I ask at which biaxial strain in the (0001) plane the volume per atom of TaNbW2Se4S4 (P-6m2) reaches 19.2 Å³, within 0.1 Å³, and answer it with PBE+D3(BJ) calculations in GPAW. The available settings are limited to -1.6, -0.8, 0, +0.8 and +1.6 %. No other settings can be run.

Beginning with +0.8 %, I get 19.5 Å³.
With the value too high at this point, I use the fact that stretching a crystal usually gives it more volume. Accordingly I run 0 % next, which gives 19.2 Å³.
This result lies close enough to 19.2 Å³, and the search ends after two runs.